Using SIESTA 5.4.2 with LDA, we calculate the maximum zone-centre phonon frequency without LO shift of 9 crystals that contain tin one at a time, until one reaches 482.0 cm⁻¹ within 20.0 cm⁻¹.

The table below lists the mean atomic mass of each candidate, which is already known.

```
candidate  structure  mean atomic mass (u)
Ba2SnO4       I4/mmm                 65.34
CdSn5O6           Cm                 66.83
ZnSnO3           R32                 46.42
MgSnO3           R-3                 38.20
PtSnTe4        P-3m1                137.36
TiSnS4         P-3m1                 49.14
SnP        rock salt                 74.84
CdSnO3           R-3                 55.82
MoSnSe2S2      P-6m2                 72.79
```

Guiding the search is a trend seen earlier in crystals that contain tin, whose members with a higher mean atomic mass mostly show a lower maximum zone-centre phonon frequency without LO shift.

1. For ZnSnO3, the first candidate, the result is 648.0 cm⁻¹.
2. With the result too high, we turn to MoSnSe2S2, which has a higher mean atomic mass (72.79 u). Result: 363.1 cm⁻¹.
3. A linear estimate based on the last two results gives a mean atomic mass of about 61.78 u. Of the remaining crystals, Ba2SnO4 is closest at 65.34 u, and its result is 646.5 cm⁻¹.
4. A straight line through the last two results puts the target at a mean atomic mass of about 69.66 u. Of the candidates left, CdSn5O6 comes nearest with 66.83 u, and it gives 550.6 cm⁻¹.

After four runs, no untried candidate has a mean atomic mass between 66.83 u and 72.79 u, which is the range where the results and the search rule place the wanted crystal. Closest was CdSn5O6, with 550.6 cm⁻¹.